Task: find the biaxial strain in the (010) plane at which TaW6 (Fmmm) has a strain normal to the plane of -2.27 % (tolerance 0.20 %). Method: SevenNet-l3i5, in SevenNet. Only the settings -2, -1, +1 and +2 % are available for calculation.

First result, at +1 %, is -1.17 %. The value so far is too high. Since a crystal that is stretched in a plane usually gets thinner across it, the next setting is +2 %, on the side this indicates. It gives -2.29 %. The result lies within the tolerance around the target -2.27 %. The search stops after two runs. For exactly -2.27 %, interpolation between runs points to about +1.98 %.